Search over the pressure for MgO (rock salt), target density 3.639 g/cm³, tolerance 0.005 g/cm³. Method LAK, program VASP 6.6.1. Available settings for the runs: 0, 1.5, 3 and 4.5 GPa. No other values can be run.

Run 1, at 0 GPa, gives 3.608 g/cm³. The value is too low. Pressure raises the density, so the search moves to 3 GPa, which gives 3.669 g/cm³.

A linear estimate gives about 1.5 GPa. Run at 1.5 GPa, nearest possible: 3.639 g/cm³. That meets the target 3.639 g/cm³ within tolerance. Search stopped after three runs.